**Looking for a target band gap among crystals that contain hafnium**

Which of these 9 crystals that contain hafnium reaches a band gap of 1.0 eV (within 0.1 eV)? We check one candidate after another with LDA calculations in Quantum ESPRESSO 7.5. We relaxed the structures with PBE first and then ran the calculations on them. The table below gives the mean atomic mass of each candidate, which is known beforehand.

```
candidate      structure  mean atomic mass (u)
HfPtGe      half-Heusler                148.73
ZrHf3Si4              Pm                 92.38
HfWMoC2              R3m                 96.46
HfC          zinc blende                 95.25
ZrHfO4             P-4m2                 55.62
ScHf5              P-62m                156.23
BaSrHfTiO6          Pmm2                 54.73
Hf5GeN8              I-4                 76.94
HfSiGeSnO8            Cm                 43.83
```

Among crystals that contain hafnium, a higher mean atomic mass has mostly gone together with a smaller band gap in earlier results, which helps guide the choice here. First up is ZrHfO4, with a band gap of 4.2 eV. Too high, so the next candidate should have a higher mean atomic mass. We take HfPtGe (148.73 u) and get 0.9 eV. This one is close enough to 1.0 eV: HfPtGe gives 0.9 eV. That makes two runs altogether.